Screening crystals of three elements for a target minimum direct gap

Question: which of 10 crystals of three elements has a minimum direct gap of 1.227 eV, within 0.070 eV? The minimum direct gap is calculated with PBEsol in Quantum ESPRESSO 7.5, one candidate at a time.

Already known for all candidates is the mean atomic mass:

```
candidate	structure	mean atomic mass (u)
CaSnS2	R-3m	56
GaBiO3	Cm	65
MgZn6O7	C2/m	38
YCuO2	P6_3/mmc	46
ZnCd3S4	Pm	66
ScAlO3	C2/m	24
ScInN2	Pna2_1	47
MgCdTe2	P-4m2	98
AlPS4	I-4	31
Hf3Sn3N8	Imm2	72
```

Among crystals of three elements, those whose mean atomic mass is higher have mostly shown a smaller minimum direct gap in earlier results. The search uses this as a guide. First up is ScInN2, at 2.193 eV. The result is too high. Next comes ZnCd3S4, whose mean atomic mass is higher (66 u). It gives 1.172 eV. The result meets the target of 1.227 eV, which ends the search with this crystal.